### Searching crystals that contain cobalt for a given mean nearest-neighbour distance

There are 14 crystals that contain cobalt to choose from, and the goal is a mean nearest-neighbour distance of 2.2774 Å within 0.0300 Å. Candidates are calculated in turn with SevenNet-l3i5 in SevenNet. The mean atomic mass is already known for every candidate and is listed below.

```
candidate    structure  mean atomic mass (u)
LaCo5           P6/mmm                 72.26
CoPtW2            Pmm2                155.42
Sc2CoSiN4        P-6m2                 29.12
Co5Ir             Amm2                 81.15
MnCoPt2B2           Cm                 87.61
Co3Cu3Sn2         R-3m                 75.61
FeCoNiPt          P2/m                 92.14
HfCoNiSi2         C2/m                 70.46
CoNi2Mo          F-43m                 68.07
CoSi              Pnma                 43.51
FeCoNi6           R-3m                 58.37
YNbCoAu           Amm2                109.43
FeCoSn2         P6/mmm                 88.05
Hf2Co4SiGe3       Amm2                 83.87
```

For crystals that contain cobalt, earlier results link a higher mean atomic mass to a larger mean nearest-neighbour distance in most cases. This is used to pick the next candidate. The first candidate is CoPtW2, with a mean nearest-neighbour distance of 2.6943 Å. To bring the value down, the next candidate has a lower mean atomic mass: FeCoNiPt (92.14 u). The result is 2.5540 Å. Too high. The next candidate is FeCoNi6, whose mean atomic mass is lower at 58.37 u, and it gives 2.4083 Å. The result is above the target, so I moved to a crystal with a lower mean atomic mass, namely CoSi at 43.51 u. It gives 2.2904 Å. That is within the tolerance, so this crystal is the one being looked for.